The exercise asked at which thickness of a film with (10-10) faces the mean nearest-neighbour distance of CrPdSb2 (P-3m1) reached 2.7193 Å, within 0.0020 Å. Calculations with SevenNet-0 in SevenNet were used to answer it. Runs could be carried out only at 3.5, 7.1, 10.6 and 14.1 Å, so the search was restricted to these settings.

The first run, at 10.6 Å, gave 2.7106 Å.

The value was too low. Since one run could not tell us the direction, we tried 14.1 Å next and obtained 2.7193 Å. This was within the tolerance of the target, and the search ended after two runs.